Tuning the lattice parameter c of HfO2 (P4_2/nmc) by changing the pressure

Using PBE in Quantum ESPRESSO, we will search for the pressure at which the lattice parameter c of HfO2 (P4_2/nmc) comes to 5.0658 Å, allowing a deviation of 0.0100 Å. For this question, the allowed settings are 0, 5, 10, 15 and 20 GPa. A run at any other setting is not possible.

As a first run, we take 20 GPa. This gives 5.0217 Å. So far the value is too low. Since pressure usually shortens the lattice parameters, the next setting should lie on the side this points to, so we try 10 GPa. It gives 5.1127 Å.

From the last two runs, a linear estimate puts the target at roughly 15.2 GPa. We take 15 GPa, the nearest available setting, and obtain 5.0641 Å. This result is close enough to the target of 5.0658 Å, and the search stops here after three runs.